The question for TaNb5N6 (Pmm2) is this: at which strain along [100] under uniaxial stress does its transverse strain come to -0.262 %, within 0.060 %? Calculations with MACE-MPA-0 in MACE will tell us. In answering this, we are restricted to the settings at which a run can be made, namely -2, -1, +1 and +2 %.

Our first run is made at -1 % and returns 0.279 %. To correct a value that is too high, we use the fact that a crystal that is stretched in one direction usually shrinks across it. It points to +2 % as the next setting, for which we find -0.543 %. By a linear estimate from the last two runs, the target should lie at about +1.0 %. The run at +1 %, the nearest setting available, gives -0.273 %. The result therefore lies close enough to the target of -0.262 %, and we stop after three runs.